Here it is shown how the biaxial strain in the (0001) plane can be found at which the strain normal to the plane of LiAlPI (P6_3mc) equals -0.749 % to within 0.070 %. Each run is a calculation with PBEsol in GPAW. It should be kept in mind that runs are possible at -2, -1, +1 and +2 % and at no other settings.

To begin with, a calculation is made at -1 %. It gives 0.364 %. A value that is too high has been obtained. As a crystal that is stretched in a plane usually gets thinner across it, the next run is made at +1 %. This run yields -0.374 %. If a straight line is drawn through the last two results, the target is reached at about +2.0 %. The run is made at the nearest available setting, +2 %, and gives -0.756 %. The difference from the target, -0.749 %, is now within the tolerance, so the search can be ended.